Ge3Sn (R3m): the biaxial strain in the (11-20) plane needed for a target density

At which biaxial strain in the (11-20) plane does the density of Ge3Sn (R3m) reach 5.35 g/cm³, within 0.01 g/cm³? PBEsol calculations in GPAW 26.7.0 answer this. Calculations are available only at -1, 0, +1 and +2 %.

The first run, at 0 %, gives 5.42 g/cm³. It is known that stretching a crystal usually lowers its density. The value so far is too high, so the search continues with +2 %, which yields 5.27 g/cm³. The linear estimate from the last two runs is about +0.9 %. The closest setting available is +1 %, which gives 5.35 g/cm³. That result meets the target of 5.35 g/cm³ within the tolerance. The search stops after three runs.